This section describes a search among 11 crystals of space group I-4 that contain oxygen for one whose band gap equals 4.7 eV, within 0.1 eV. Each candidate is calculated individually with LDA in Quantum ESPRESSO 7.5. All calculations were performed on structures that had been relaxed beforehand with r2SCAN. The known values of mean atomic mass for the candidates are given below.

| candidate | mean atomic mass (u) |
|---|---|
| KLaZrHfO6 | 54.4 |
| SiGeO4 | 27.5 |
| BaCaZrHfO6 | 54.3 |
| BeTeO4 | 33.4 |
| LiSiBO4 | 15.7 |
| AlPO4 | 20.3 |
| KLaZrTiO6 | 41.3 |
| Hf2SiGeO8 | 48.8 |
| LiGeBO4 | 22.1 |
| LiLaZrHfO6 | 51.2 |
| NaLaZrHfO6 | 52.8 |

The selection of candidates is guided by earlier results for crystals of space group I-4 that contain oxygen, in which a higher mean atomic mass mostly goes with a smaller band gap. The first candidate is BaCaZrHfO6, whose band gap comes out as 3.8 eV. This is too low, so a crystal with a lower mean atomic mass is chosen next: KLaZrTiO6, with a mean atomic mass of 41.3 u. It gives 2.6 eV. The outcome for KLaZrTiO6 runs against the rule of thumb, as it moves away from the target. The mean atomic mass is therefore not a complete guide, and further candidates are considered. Being below the target, this result points to a crystal with a lower mean atomic mass. LiSiBO4, whose mean atomic mass is 15.7 u, gives 6.5 eV. Fitting a straight line to the last two points gives a mean atomic mass of roughly 27.5 u for the target. Among the candidates left, SiGeO4, with 27.5 u, is closest. Its result is 4.7 eV. With this result the search is complete after four runs. The crystal matches 4.7 eV within the tolerance.